The question for Si2GeC (Cm) is at which biaxial strain in the (001) plane its density reaches 3.882 g/cm³, within 0.010 g/cm³. We answer it with PBEsol calculations in GPAW. The setup allows runs at -2, -1, 0, +1 and +2 % only, and nothing in between.

A first run at +2 % yields 3.778 g/cm³.

Our current value was too low. Physics helps here: stretching a crystal usually lowers its density. That fixes the side of the next setting, 0 %, and the run there gave 3.881 g/cm³.

This lies close enough to the target value of 3.882 g/cm³, so no further runs are needed.